For WS2 (P6_3/mmc), the strain along [1-100] under uniaxial stress is sought at which the density equals 7.801 g/cm³ within 0.010 g/cm³. The search uses PBE+D3(BJ) as implemented in the unnamed code. The available runs are restricted to 0, +1.5, +3 and +4.5 %.

At 0 %, the starting point, the result is 7.873 g/cm³.

The value so far is too high. Since stretching a crystal usually lowers its density, the next setting lies on the side this indicates, and +3 % gives 7.718 g/cm³.

A straight line through the last two runs reaches the target at about +1.4 %. The nearest available setting is +1.5 %, which gives 7.794 g/cm³.

This is within tolerance of the target, so the search ends here.